# Setting the band gap of YNbO4 (P-4m2) through the choice of pressure

We look for the pressure that brings the band gap of YNbO4 (P-4m2) to 1.633 eV, to within 0.005 eV, with vdW-DF calculations run in SIESTA 5.4.2. Before the property calculations, each structure was relaxed with r2SCAN. Runs can be done only at 0, 5, 10, 15 and 20 GPa.

The first run, at 0 GPa, gives 1.660 eV. Since the first run, at an extreme setting, came out too high, the search can only move in one direction. 5 GPa is next and yields 1.655 eV. The target is still not reached after a step in the right direction, so the next run is at 10 GPa: 1.633 eV. The result is close enough to 1.633 eV, and the search ends here.